The task is to pick out, from 14 crystals that contain selenium, one with an effective hole mass of 0.29 mₑ within 0.04 mₑ. The candidates are calculated singly with r2SCAN+D3(BJ) in VASP 6.6.1. Here is the minimum direct gap of every candidate, as found in earlier calculations.

\begin{tabular}{lr}
\hline
candidate & minimum direct gap (eV) \\
\hline
SnSe2 (CdI2 type) & 1.5 \\
WSeS (C2/m) & 1.6 \\
MoTeSe (C2/m) & 1.2 \\
In2TeSe (P-3m1) & 0.6 \\
Al8Te2Se3S3 (Cm) & 1.6 \\
Bi6Te7Se2 (C2/m) & 0.8 \\
W3MoTe4Se4 (Cm) & 1.2 \\
PH2SeC8F3 (P-1) & 1.7 \\
BaCuSeF (P4/nmm) & 1.7 \\
In2SeS (P3m1) & 1.0 \\
In4Te2SeS (Cm) & 0.6 \\
In2SeS (P6\_3mc) & 1.1 \\
Hf3SeS5 (R3) & 1.8 \\
Al8Se7S (Pm) & 1.5 \\
\hline
\end{tabular}

For crystals that contain selenium, past results suggest that a larger effective hole mass usually comes with a larger minimum direct gap. We pick candidates with that in mind.

1. The search opens with BaCuSeF. Its effective hole mass is 0.80 mₑ.
2. Too high. Going to a smaller minimum direct gap, we tried MoTeSe (1.2 eV) and got 1.18 mₑ.
3. The rule of thumb did not hold for MoTeSe, whose result is further from the target. Other factors besides the minimum direct gap play a part, so we keep going. To bring the value down to the target, we chose a crystal with a smaller minimum direct gap, namely In2TeSe at 0.6 eV. The result is 0.18 mₑ.
4. To bring the value up to the target, we chose a crystal with a larger minimum direct gap, namely Bi6Te7Se2 at 0.8 eV. The result is 0.20 mₑ.
5. The value is too low, so we went for In2SeS (P3m1), which has a larger minimum direct gap of 1.0 eV. It gives 0.29 mₑ.

That matches the target of 0.29 mₑ, so this crystal is our answer and the search is done.